## Which biaxial strain in the (110) plane gives ZnS (zinc blende) the wanted strain normal to the plane

Question: at which biaxial strain in the (110) plane does the strain normal to the plane of ZnS (zinc blende) reach 1.12 %, within 0.10 %? Answered by calculations with MS-PBEl in VASP 6.6.1. The calculations can be done at -2, -1, +1 and +2 % and at no other settings.

Initial setting +1 %. Result: -0.54 %.

So far the value is too low. The next run uses -2 %, chosen because a crystal that is stretched in a plane usually gets thinner across it. It gives 1.10 %. The target was 1.12 %, and this result is within tolerance. Done.